**Screening films with (110) faces that contain silicon for a wanted ionisation energy**

Goal: among 12 films with (110) faces that contain silicon, find one whose ionisation energy is 5.4 eV, allowing 0.1 eV either way. We run HSE06 in VASP for one candidate at a time. The structures used here come from an earlier relaxation with PBE.

Here is the band gap of each candidate, taken from earlier calculations.

| candidate | crystal structure | film | band gap (eV) |
|---|---|---|---|
| Mg2Si(110) | – | 11 Å, Mg at the surface | 0.698 |
| K2SiBrF5(110) | – | 12 Å, Br at the surface | 2.773 |
| SiS2(110) | I-42d | 7.6 Å | 3.392 |
| K2SiF6(110) | – | 12 Å, F at the surface | 8.733 |
| Si7S12O2(110) | – | 14 Å, O at the surface | 4.313 |
| SiGe(110) | zinc blende | 15.8 Å, H-capped | 1.534 |
| SiO2(110) | C222_1 | 13.2 Å | 3.185 |
| Si7Te2S12(110) | – | 14 Å, Te at the surface | 2.503 |
| HfSiTe4(110) | Cmc2_1 | 11.4 Å | 0.915 |
| HfSiO4(110) | F-43m | 11.7 Å | 1.891 |
| SiC(110) | zinc blende | 15.5 Å, H-capped | 2.607 |
| Si(110) | diamond | 5.8 Å, H-capped | 2.218 |

For films with (110) faces that contain silicon, earlier results suggest that the band gap and the ionisation energy tend to rise together: a larger band gap mostly means a higher ionisation energy. That guides which candidate to try.

1. The first candidate is SiC(110), and its ionisation energy comes out as 5.7 eV.
2. That is too high. The next candidate, Si(110), has a smaller band gap (2.218 eV) and gives 5.3 eV.

So this crystal matches within the tolerance, and the search stops here.